The goal is a Fermi velocity of 2.843 ×10⁵ m/s, within 0.006 ×10⁵ m/s, for ZrTiH2 (Pmmm). The setting to adjust is the strain along [010] under uniaxial stress, and each run uses PBEsol in GPAW 26.7.0. For this exercise, the available settings are limited to 0, +1, +2 and +3 %.

Starting at 0 %, the result is 2.908 ×10⁵ m/s.

Since the starting setting was an extreme one and its result came out too high, the search can only move in one direction. Trying +2 % gives 2.840 ×10⁵ m/s.

This result lies within the tolerance, and the search ends here.

If one interpolates between the runs, 2.843 ×10⁵ m/s itself falls at about +1.91 %.